Crystals that contain hafnium: locating a crystal with a chosen formation energy

Target: a formation energy of −0.46 eV/atom, within 0.10 eV/atom. Candidates: 12 crystals that contain hafnium. Method: PBEsol in CP2K, one candidate per run. Known values of mean nearest-neighbour distance from earlier calculations:

```
candidate   structure  mean nearest-neighbour distance (Å)
KLaHf2O6       P4/mmm                                2.191
HfGeSe4        I4_1/a                                2.533
HfO2             Pbca                                2.069
HfSn2N4        P2_1/m                                2.051
Hf3N2            R-3m                                2.249
HfAlTlAs2       P-4m2                                2.737
Lu4HfSe4O4       C2/m                                2.331
ZrHfO4           Cmmm                                2.077
HfSi2          I4/mmm                                2.673
BaSc2HfO6      P4/mmm                                2.129
HfNb3O8          C2/m                                2.040
HfTa2NbMo4     P4/mmm                                2.776
```

The choice follows a trend from earlier results for crystals that contain hafnium: where the mean nearest-neighbour distance is larger, the formation energy is mostly higher.

The search begins with HfO2, which gives −3.73 eV/atom.

Below the target, the search moves to a larger mean nearest-neighbour distance and takes HfAlTlAs2 (2.737 Å). This gives −0.18 eV/atom.

Linear estimate: a mean nearest-neighbour distance of about 2.684 Å. Nearest remaining candidate: HfSi2, at 2.673 Å. Result: −0.45 eV/atom.

The tolerance is met. The search is complete after three runs.